Here we search for the strain along [0001] under uniaxial stress at which the density of ZnHgSe2 (P3m1) equals 6.498 g/cm³ to within 0.005 g/cm³, using SevenNet-l3i5 in SevenNet. Calculations are only available at the following settings: -2, -1, 0, +1 and +2 %.

To begin with, we calculate at 0 % and get 6.482 g/cm³.
The value so far is too low. Since stretching a crystal usually lowers its density, the next setting to try is −1 %, which gave 6.507 g/cm³.
The search ends without a match. Results for −1 % and 0 %, two neighbouring settings, fall on either side of 6.498 g/cm³, and neither is close enough. The nearest is −1 %, which gave 6.507 g/cm³. Interpolating linearly between them gives about −0.6 % for the target.